For ZrB2 (P6/mmm), the share of Zr replaced by Nb is varied until the density comes within 0.040 g/cm³ of 6.727 g/cm³. All runs use PBEsol in VASP 6.6.1. The settings that can be computed are 0, 33.3, 66.7 and 100 %.

The first calculation is done at 33.3 %. It gives 6.454 g/cm³. The value is below the target. A second run at 0 % is needed to find the direction. It gives 6.191 g/cm³. The next setting comes from a straight line through the last two runs, which gives about 68 %. The nearest available choice is 66.7 %. The run there gives 6.713 g/cm³. This lies close enough to the target of 6.727 g/cm³. The search stops after three runs.